Target: a minimum direct gap of 1.181 eV, give or take 0.090 eV. Candidates: 8 crystals of space group I4/mmm. Method: BEEF-vdW in VASP 6.6.1, one crystal per run.

Here is the formation energy of each candidate, known from earlier calculations:

\begin{tabular}{lr}
\hline
candidate & formation energy (eV/atom) \\
\hline
Bi2SeO2 & -1.02 \\
Sr2SiO4 & -2.86 \\
AlO & -2.38 \\
GaO & -1.54 \\
Sr2SnO4 & -2.47 \\
Sr2PbO4 & -2.06 \\
Sb2SeO2 & -0.89 \\
InO & -1.36 \\
\hline
\end{tabular}

In earlier results for crystals of space group I4/mmm, formation energy and minimum direct gap mostly move in opposite directions: a higher formation energy, a smaller minimum direct gap. That tells us where to look.

First candidate: Sr2SnO4. Its minimum direct gap comes out at 2.915 eV.

The result is above the target, so we move to a higher formation energy. GaO has -1.54 eV/atom and gives 1.227 eV.

This is the crystal that was sought, with a value matching 1.181 eV.